## Looking through crystals of space group I4/mmm for the right elastic constant C13

Among 11 crystals of space group I4/mmm, we are looking for an elastic constant C13 of 114.7 GPa, within 6.0 GPa, calculating one candidate after another with SevenNet-l3i5 in SevenNet 0.13.0.

We already have the formation energy for all candidates from earlier work, as follows.

```
candidate  formation energy (eV/atom)
ZrW2Si2                       -0.4156
Cs2RbF3                       -2.6812
Cr2Ga                         -0.0866
HfH2                          -0.4756
Cs2RbBr3                      -1.8622
Cs2RbCl3                      -1.9879
Zr4TaC5                       -0.8248
FeCo2Ni                       -0.0568
Cs2AuF4                       -2.0115
Na2BeO2                       -1.7985
Cs2RbI3                       -1.6371
```

Earlier results for crystals of space group I4/mmm show that those with a higher formation energy mostly have a higher elastic constant C13. We use this to guide the choice. We began with Cr2Ga, whose elastic constant C13 comes out at 161.1 GPa. The value is too high, so we went for Zr4TaC5, which has a lower formation energy of -0.8248 eV/atom. It gives 103.9 GPa. A linear estimate from the last two results points to a formation energy near -0.6854 eV/atom. The nearest remaining candidate is HfH2 (-0.4756 eV/atom), which gives 117.1 GPa. With that, we have found the crystal we wanted, and no further candidates need checking.